For BaSrO2 (R-3m), the biaxial strain in the (0001) plane is varied until the calculated effective hole mass equals 1.058 mₑ within 0.004 mₑ. All runs use PBE in the unnamed code. Calculations are available only at the settings -4.5, -3, -1.5 and 0 %.

Starting at -1.5 %, the calculation produces 1.110 mₑ. The value is above the target, and one result alone does not indicate the direction to go. A second run at -3 % gives 1.102 mₑ. The last step went in the right direction but not far enough, so the next run is made further on, at -4.5 %. It gives 1.058 mₑ. That result is within the tolerance, and the search is complete after three runs.